Grüneisen parameter of crystals that contain gallium: selection of a candidate

This section searches 12 crystals that contain gallium for a Grüneisen parameter of 0.558, with a tolerance of 0.020. The Grüneisen parameter of each candidate is computed in turn with VASP 6.6.1 at the PBEsol level.

The table below lists the shear modulus of each candidate, taken from earlier calculations.

| candidate | structure | shear modulus (GPa) |
|---|---|---|
| Ga2SbAs | R3m | 35 |
| GaInN2 | P-4m2 | 74 |
| Ga3InN4 | Cm | 88 |
| GaCuSe2 | I-42d | 31 |
| AlGaInSb3 | Imm2 | 26 |
| GaInP2 | P3m1 | 39 |
| TaGaNi2 | Heusler | 45 |
| Al2GaSb3 | P3m1 | 30 |
| Ga2S3 | Cc | 25 |
| Ga3AlN4 | Cm | 110 |
| Al3GaSb4 | I-42m | 29 |
| GaIn2AsP2 | I-4m2 | 34 |

For crystals that contain gallium, earlier results indicate that the Grüneisen parameter is mostly larger when the shear modulus is higher. This rule guided the next choice.

The search begins with GaInN2, which gives 0.817. Since the value is too high, the next candidate should have a lower shear modulus. TaGaNi2 (45 GPa) is chosen and gives 2.309. The result for TaGaNi2 moved away from the target, against the rule of thumb. The shear modulus therefore does not determine the result alone. Because the result is too high, Ga2S3 is calculated next, as its shear modulus of 25 GPa is lower. It gives 0.567. This is the crystal being searched for, and the search ends after three runs.